Among 12 crystals of space group Pnma that contain germanium, we look for one with a density of 7.12 g/cm³, to within 0.20 g/cm³. Candidates are calculated one after another with SevenNet-l3i5 in SevenNet 0.13.0. The following table gives the known mean atomic mass for every candidate.

\begin{tabular}{lr}
\hline
candidate & mean atomic mass (u) \\
\hline
GeF2 & 37 \\
MgGeO3 & 29 \\
PtGe & 134 \\
RhGe & 88 \\
NiGe & 66 \\
Ni2Ge & 63 \\
PdGe & 90 \\
LiNbGeO5 & 32 \\
MoGe2 & 80 \\
SrCaGe & 67 \\
LiTaGeO5 & 43 \\
TiNiGe & 60 \\
\hline
\end{tabular}

The choice of candidate rests on a trend from earlier results for crystals of space group Pnma that contain germanium. Those with a higher mean atomic mass mostly show a higher density. For the first candidate, LiTaGeO5, the result is 5.60 g/cm³. This is too low, so the next candidate has a higher mean atomic mass: TiNiGe, at 60 u. It gives 7.08 g/cm³. The match is within the tolerance, so the search over crystals is complete.